## The formation energy of AuHg3O2 (Pmma) as a function of share of O replaced by S, with a search for a target value

I look for the share of O replaced by S at which the formation energy of AuHg3O2 (Pmma) comes to -0.0236 eV/atom, within 0.0008 eV/atom, using PBE+D3(BJ) in VASP. My calculations cover 0, 25, 50, 75 and 100 % and nothing else.

I start at 25 %, which gives -0.0253 eV/atom. Too low so far. Since a single run does not fix the direction, I run at 50 % as well and get -0.0234 eV/atom. That is close enough to the target of -0.0236 eV/atom, and the search ends here.